The question is which of 14 crystals that contain zirconium has a density of 4.24 g/cm³, to within 0.30 g/cm³. Candidates are calculated one after the other with PET-MAD-S 1.6 in UPET.

The mean atomic mass is already known for every candidate. The table below lists it.

| candidate | structure | mean atomic mass (u) |
|---|---|---|
| ZrTiN | Cmmm | 51.03 |
| Zr2SeC | R-3m | 68.36 |
| MgZr2Ti | P4/mmm | 63.66 |
| ZrHf3O8 | P1 | 62.89 |
| ZrC | P6_3mc | 51.62 |
| ZrHf2TaNbN5 | Imm2 | 79.21 |
| Zr3Ag | I4/mmm | 95.39 |
| ZrSe2 | P4_2/nmc | 83.06 |
| ZrNi | Cmcm | 74.96 |
| Zr2Al4C5 | R-3m | 31.86 |
| ZrHfSi2 | Pmc2_1 | 81.47 |
| Zr2Si3Ge5 | R3m | 62.99 |
| ZrHf5C2N4 | Cmmm | 88.64 |
| ZrCu | Cm | 77.39 |

In crystals that contain zirconium, the density has mostly increased with the mean atomic mass in earlier results. The search relies on this tendency when choosing candidates.

The first candidate is MgZr2Ti. Its density comes out as 4.88 g/cm³. Since the result is too high, a candidate with a lower mean atomic mass is chosen. ZrHf3O8 has a mean atomic mass of 62.89 u and gives 8.98 g/cm³. Contrary to the expected trend, ZrHf3O8 takes the value further from the target. This shows that the mean atomic mass is not the only factor. The search continues. Since the result is too high, a candidate with a lower mean atomic mass is chosen. Zr2Al4C5 has a mean atomic mass of 31.86 u and gives 4.39 g/cm³. This crystal meets the target of 4.24 g/cm³ within the tolerance. Three runs were needed in total.